## Finding the pressure at which GeO2 (rutile) reaches a target elastic constant C11

The elastic constant C11 of GeO2 (rutile) is to be brought to 304.37 GPa, within 2.00 GPa. The required pressure is found by runs with PBEsol, done in Quantum ESPRESSO. The runs are limited to 0, 1.5, 3 and 6 GPa.

The starting point is 0 GPa. There, 289.33 GPa is found.

Too low a value was returned by the first run. That run had been made at an extreme setting. For this reason the remaining candidates all lie on one side, and 3 GPa is taken next. The result is 305.48 GPa.

The result is close enough to 304.37 GPa, and the search is complete.

Interpolated between runs, the exact value 304.37 GPa would lie at about 2.79 GPa.